Adjusting biaxial strain in the (010) plane to set the Fermi velocity of FeCoNiPt (Pmmm)

Target: a Fermi velocity of 3.715 ×10⁵ m/s (tolerance 0.009 ×10⁵ m/s) for FeCoNiPt (Pmmm), adjusted through the biaxial strain in the (010) plane. Method: optB88-vdW, SIESTA. Within this data set, the setting takes the values -1.6, -0.8, 0, +0.8 and +1.6 % only.

Starting at 0 %, the calculation gives 3.608 ×10⁵ m/s.

This is below the target. A single run does not show which direction to take, so a second run was made at -0.8 %, giving 3.652 ×10⁵ m/s.

A straight line through the last two runs reaches the target at about -1.95 %. The nearest available setting is -1.6 %, which gives 3.710 ×10⁵ m/s.

The deviation from the target of 3.715 ×10⁵ m/s is within the tolerance, and the search ends after three runs.